Among 12 crystals that contain fluorine, we look for a static permittivity of 12.36 with a tolerance of 0.40. The static permittivity of each candidate is calculated with PBEsol in the unnamed plane-wave code, one at a time.

Each candidate's band gap is known from earlier calculations. The values are:

```
candidate  structure  band gap (eV)
Ca4ClF7           Pm            5.9
K2Na3F5       I4/mmm            5.8
RbBF4           Cmcm            7.6
MgZnF4        I4_1md            4.6
Sr2ClF3          R3m            5.9
Na3ClF2         C2/m            4.9
NbGaF6           R-3            3.2
BaSrPbF6        P3m1            4.8
RbAsF6           R-3            5.4
SrCa2F6        P-3m1            7.0
CaSiF6         Fm-3m            7.5
LaH2F         P6/mmm            2.3
```

Earlier results for crystals that contain fluorine show that those with a larger band gap mostly have a lower static permittivity. This rule guides the choice of the next candidate. The first calculation is for CaSiF6 and gives 4.58. Too low. Following the rule of thumb, we pick MgZnF4, with a smaller band gap of 4.6 eV. The result is 6.73. The result is below the target. The next choice is a crystal with a smaller band gap: LaH2F, at 2.3 eV. It gives 14.05. Linear estimate: a band gap of about 2.8 eV. Nearest candidate left: NbGaF6, with 3.2 eV. Result: 12.52. No further crystals need to be checked, because this result is within the tolerance. This crystal is the one that was looked for.